We determine, through calculations with LDA in CP2K 2026.2, the biaxial strain in the (0001) plane at which the density of Zr (hcp) equals 7.098 g/cm³ within 0.010 g/cm³. Runs were possible at -3.6, -2.4, -1.2 and 0 % and at no other settings, which limits the question to these points.

The first run, at 0 %, gives 6.939 g/cm³. The value so far was too low. Because stretching a crystal usually lowers its density, the next run used -1.2 %, which gave 7.024 g/cm³. The straight line through the two latest points crosses the target at about -2.2 %, and the nearest available setting, -2.4 %, yields 7.104 g/cm³. This lies within the tolerance, so the search ends here.